**Finding the biaxial strain in the (001) plane that sets the strain normal to the plane of La2Co3Cu3 (Pmmm)**

The target is a strain normal to the plane of -2.645 % for La2Co3Cu3 (Pmmm), with a tolerance of 0.300 %. The biaxial strain in the (001) plane is varied, and each setting is calculated with LDA in VASP. Only the values -2.4, -1.2, +1.2 and +2.4 % can be sampled in the calculations.

The starting point is -2.4 %. It gives 3.071 %. The value is too high at this point. We moved to -1.2 %, since a crystal that is stretched in a plane usually gets thinner across it. The new value is 1.506 %. A straight line through the last two runs reaches the target at about +2.0 %. The nearest available setting is +2.4 %, which gives -2.780 %. This is within the tolerance of the target. The search ends here.

The following table gives all runs above, in the sequence in which they were made.

| strain (%) | normal strain (%) |
|---|---|
| -2.4 | 3.071 |
| -1.2 | 1.506 |
| 2.4 | -2.780 |